### Searching among crystals that contain niobium for a target transverse speed of sound

Among 15 crystals that contain niobium, the aim is to find one with a transverse speed of sound of 3.8 km/s, within 0.1 km/s, calculating one candidate at a time with PET-MAD-S 1.6 in UPET.

Listed in the following table is the mean nearest-neighbour distance of each candidate, as obtained in earlier calculations.

```
candidate,structure,mean nearest-neighbour distance (Å)
Ta2NbN3,P-62c,2.074
Nb6AlGa,P-4m2,2.662
HfTa2NbC4,Cm,2.235
NbVN2,Pmm2,2.137
Ta5NbC3,Cm,2.191
K6NbPSe8,R3,2.679
NbWAsC,Pmma,2.266
TaNbP2,Pc,2.534
HfNbMo2N4,P2/m,2.207
TiNbCN,C2/m,2.164
Hf2TaNbN4,P-6m2,2.219
Zr3Nb2C5,I4/mmm,2.266
ZrHfNbN3,Imm2,2.235
ZrHf2NbN4,Cmmm,2.259
Nb2Ge2BiSb,P4mm,2.783
```

Among crystals that contain niobium, a larger mean nearest-neighbour distance has mostly gone with a lower transverse speed of sound in earlier results, and the choice of candidates follows this. Starting with HfTa2NbC4, the calculation gives 3.6 km/s. Too low a result points to a smaller mean nearest-neighbour distance, and HfNbMo2N4, at 2.207 Å, is calculated next, yielding 4.2 km/s. Since the value is too high, a crystal with a larger mean nearest-neighbour distance is chosen next. This is Hf2TaNbN4, with 2.219 Å, and it gives 3.8 km/s. This crystal is therefore the one that was sought.